**Tuning the maximum zone-centre vibration frequency of Si2SnC (R3m) by share of Sn replaced by Ge**

The maximum zone-centre vibration frequency of Si2SnC (R3m) is to be brought to 703.90 cm⁻¹, within 0.90 cm⁻¹, by choosing the share of Sn replaced by Ge. The calculations use the unnamed code with PBE. Calculations can be done at 0, 33.3, 66.7 and 100 % and at no other setting.

Starting at 100 %, the result is 718.28 cm⁻¹. A value that is too high at the outermost setting leaves a single direction open. The search therefore continues with 66.7 % and obtains 708.75 cm⁻¹. The last change went the right way without reaching the target. Continuing to 0 % gives 699.87 cm⁻¹. A linear estimate from the last two runs puts the target at about 30 %. The nearest available setting, 33.3 %, gives 703.48 cm⁻¹. The result lies close enough to 703.90 cm⁻¹, so the search stops after four runs.

For reference, the runs are listed below in the sequence in which they were performed.

<table>
<tr><th>share replaced (%)</th><th>max. vibration at Γ (cm⁻¹)</th></tr>
<tr><td>100</td><td>718.28</td></tr>
<tr><td>66.7</td><td>708.75</td></tr>
<tr><td>0</td><td>699.87</td></tr>
<tr><td>33.3</td><td>703.48</td></tr>
</table>